Tuning the volume per atom of Al3Rh (Cu3Au type) by strain along [111] under uniaxial stress

For Al3Rh (Cu3Au type), we look for the strain along [111] under uniaxial stress that gives a volume per atom of 14.33 Å³ within 0.01 Å³, using PBEsol calculations in GPAW 26.7.0. The setup permits runs at -2, -1, 0, +1 and +2 %. No intermediate or further settings enter the calculation.

Starting at 0 %, we find 14.29 Å³. The current value is too low. Since stretching a crystal usually gives it more volume, the search moves to +1 %, which gives 14.33 Å³. The value falls within the tolerance. We stop the search.